# Following the uniaxial stress of Zr2TeSe2S (P3m1) as the strain along [1-100] under uniaxial stress changes, up to the target value

We want the strain along [1-100] under uniaxial stress at which Zr2TeSe2S (P3m1) has a uniaxial stress of 0.808 GPa, give or take 0.100 GPa. To find it we run PBE+D3(BJ) calculations with the unnamed plane-wave code. Now, runs can be done at -2, -1, +1 and +2 %, but not at any other setting.

Our opening run at −2 % yields −1.024 GPa.

What we have so far is too low. Physics helps here: more stretching needs more tensile stress. Following that, the next setting is −1 %, and it gives −0.627 GPa.

From the last two runs, a straight line suggests about +2.6 %. So +2 % is next, being the nearest we have, and it comes out at 1.604 GPa.

A straight line through the last two runs reaches the target at about +0.9 %. The nearest setting we can use is +1 %, and it gives 0.739 GPa.

This lands close enough to 0.808 GPa, so we are done after four runs.